### Ba2SiO4 (Pnma): matching a target lattice parameter b through the pressure

For Ba2SiO4 (Pnma), we looked for the pressure at which the lattice parameter b was 5.6779 Å, give or take 0.0070 Å. We ran PBEsol in the unnamed plane-wave code at one setting after another. We could only run calculations at 0, 1.5, 3 and 6 GPa, so we limited the search to these settings.

Our first run was at 0 GPa. It gave 5.7513 Å.

At this point the value was too high. We knew that pressure usually shortens the lattice parameters, so we chose 1.5 GPa as the next setting, on the side that this pointed to. It gave 5.7119 Å.

The last two runs defined a straight line, which met the target at about 2.8 GPa. We chose 3 GPa as the nearest setting, and it gave 5.6756 Å.

This met the target of 5.6779 Å within the tolerance, so we stopped.

Here are all of the runs from this walkthrough, listed in the order they were made.

| pressure (GPa) | b (Å) |
|---|---|
| 0 | 5.7513 |
| 1.5 | 5.7119 |
| 3 | 5.6756 |